Tuning the band gap of LiBr (wurtzite) by thickness of a film with (10-10) faces

For LiBr (wurtzite), we look for the thickness of a film with (10-10) faces that gives a band gap of 4.83 eV within 0.02 eV, using PBEsol calculations in GPAW. The setup permits runs at 3.6, 7.2, 10.7 and 14.3 Å. No intermediate or further settings enter the calculation.

We start at 7.2 Å and obtain 4.99 eV. The result exceeds the target. We test 14.3 Å to learn which way the value moves and get 4.82 eV. With this result inside the tolerance around the target of 4.83 eV, the search concludes after two runs.